Using VASP with PBEsol, we determine the biaxial strain in the (001) plane at which the mean nearest-neighbour distance of Hg4Te2SeS (Aem2) comes to 2.6484 Å, allowing a tolerance of 0.0007 Å. Runs are limited to -2.25, -1.5, -0.75 and 0 %, and no intermediate settings are available.

We begin at −2.25 %, which gives 2.6385 Å. Physically, stretching a crystal usually moves its atoms apart. As the value so far is too low, the next run was made with −0.75 %, which yields 2.6464 Å. The direction was correct, but the step was not large enough, so a run at 0 % follows. It yields 2.6497 Å. None of the available settings gives a result within the tolerance of the target value. The target, 2.6484 Å, lies between the results for −0.75 % and 0 %, which are adjacent settings. The closest result is 2.6497 Å, for 0 %, and a straight line between the two results meets the target at about −0.30 %.